### Finding a target lattice parameter a among crystals of the CdI2 type

Question: which of 9 crystals of the CdI2 type has a lattice parameter a of 3.802 Å, within 0.030 Å? The lattice parameter a is calculated with r2SCAN+rVV10 in the unnamed plane-wave code, one candidate at a time. Known beforehand: the mean atomic mass of every candidate.

\begin{tabular}{lr}
\hline
candidate & mean atomic mass (u) \\
\hline
SiS2 & 30.7 \\
FeBr2 & 71.9 \\
Mo2C & 68.0 \\
CrTe2 & 102.4 \\
SiSe2 & 62.0 \\
Se2C & 56.7 \\
PtO2 & 75.7 \\
HfO2 & 70.2 \\
ZrSe2 & 83.1 \\
\hline
\end{tabular}

In crystals of the CdI2 type, the lattice parameter a is mostly larger where the mean atomic mass is higher. Earlier results show this, and we use it to choose.

First candidate: FeBr2, giving 3.703 Å.

The last result is too low. So a crystal with a higher mean atomic mass is next: PtO2, with 75.7 u. It gives 3.122 Å.

For PtO2 the value went the wrong way. The rule of thumb failed here. The mean atomic mass is not the only factor. The search continues. Since the result is too low, the next candidate has a higher mean atomic mass. This is CrTe2, with 102.4 u. Its result: 3.831 Å.

The tolerance is met, so this is the crystal we wanted.